Goal: find the pressure that gives Na (bcc) a density of 1.592 g/cm³, to within 0.030 g/cm³. Each run is an r2SCAN calculation in the unnamed code. The search is limited to 0, 2, 4 and 8 GPa. Runs at other settings are not possible.

We start at 0 GPa. The result is 1.014 g/cm³. Because pressure raises the density, a result that is too low calls for a move toward 4 GPa. That run gives 1.370 g/cm³. A straight line through the last two runs reaches the target near 6.5 GPa. The closest available setting is 8 GPa, which gives 1.596 g/cm³. This lies within the tolerance of the target. The search took three runs.